For HfRuPb2O6 (P4/mmm), the pressure was sought at which the calculated volume per atom equals 13.034 Å³ within 0.030 Å³. All runs used MACE-MPA-0 in MACE 0.3.16. Only the settings 0, 3, 6 and 9 GPa were accessible in the calculations.

The first run, at 3 GPa, gives 13.447 Å³. It is known that pressure lowers the volume per atom. With the current value too high, 9 GPa is chosen next and yields 13.031 Å³. Since this is within the tolerance, no further runs are needed, and the search is complete after two runs. Exactly 13.034 Å³ would correspond to about 8.96 GPa, as interpolation between the runs shows.